The biaxial strain in the (001) plane required for a target mean nearest-neighbour distance of AlGa3SbAs2P (Pm)

Which biaxial strain in the (001) plane gives AlGa3SbAs2P (Pm) a mean nearest-neighbour distance of 2.415 Å, within 0.002 Å? Runs with PET-MAD-S 1.6+D3(BJ) in UPET settle the question. Calculations are available only at the following settings: -1.5, -0.75, 0, +0.75 and +1.5 %.

The search begins at 0 %, with a result of 2.431 Å. The value so far is too high. Since stretching a crystal usually moves its atoms apart, the next run uses -0.75 %, which gives 2.423 Å. A straight line through the last two runs reaches the target at about -1.50 %. The nearest available setting, -1.5 %, gives 2.415 Å. With this value inside the tolerance, the search is complete after three runs.